The question is which of 13 crystals that contain gallium has an effective electron mass of 0.282 mₑ, within 0.020 mₑ. I calculated the effective electron mass for one candidate at a time, with PBEsol in VASP 6.6.1. Here is the band gap of each candidate, taken from earlier calculations.

| candidate | structure | band gap (eV) |
|---|---|---|
| Al2GaInSb4 | P-42m | 0.299 |
| YSc2GaN4 | P2/m | 0.401 |
| Sc2Ga3In3O12 | R3 | 2.490 |
| Al2Ga2Sb3As | Cm | 0.322 |
| Cs2LiGaCl6 | R-3m | 3.133 |
| Y2AlGaO6 | Cm | 3.809 |
| AlGa3S6 | R3 | 1.092 |
| Ga2InBN4 | Pm | 1.289 |
| AlGaInAs3 | Imm2 | 0.450 |
| Al3Ga4InAs8 | R3m | 0.519 |
| Al4Ga2As3P3 | Pm | 1.173 |
| GaInTeS2 | Imm2 | 1.724 |
| Al7GaAs6P2 | Imm2 | 1.151 |

Among crystals that contain gallium, a larger band gap mostly goes with a larger effective electron mass. That is what earlier results show. It guided my choice here.

AlGaInAs3 came first. Its effective electron mass is 0.037 mₑ. The result is below the target. I moved to a crystal with a larger band gap, GaInTeS2 with 1.724 eV. It comes out at 0.207 mₑ. A straight line through the last two points suggests a band gap of about 2.286 eV. So I took Sc2Ga3In3O12, at 2.490 eV, the closest remaining match. That gives 0.278 mₑ. That matches the target of 0.282 mₑ. The search ends with this crystal, after three runs.